Among 13 crystals that contain gallium, I searched for one with a Young's modulus of 116.6 GPa, to within 8.0 GPa, calculating candidates one by one with PBEsol in VASP. The volume per atom of each candidate is known from earlier calculations:

| candidate | structure | volume per atom (Å³) |
|---|---|---|
| LiGa | Fd-3m | 14.5 |
| Al2GaIn3Sb6 | P31m | 31.7 |
| BaGa2 | P6/mmm | 28.0 |
| AlGaB2N4 | Amm2 | 8.2 |
| GaAs | R-3m | 23.0 |
| GaIn2AsN2 | Imm2 | 17.4 |
| Al3Ga2As3P2 | Imm2 | 21.8 |
| Y2ScGaN4 | R3m | 12.3 |
| Mg2Al3GaO8 | R-3m | 9.7 |
| Al2GaAs3 | Cc | 22.9 |
| AlGa3Sb3As | R3m | 27.3 |
| GaAlSb2 | R-3m | 23.2 |
| LiGaSe2 | I-42d | 23.0 |

For crystals that contain gallium, earlier results suggest that the Young's modulus is mostly lower when the volume per atom is larger. I pick the next candidate with this in mind.

The first run, on Y2ScGaN4, gives 210.0 GPa.

The result is too high. Next is Al3Ga2As3P2, whose volume per atom is larger at 21.8 Å³, and it gives 110.1 GPa.

The result is close enough to 116.6 GPa, which makes this the crystal I was after.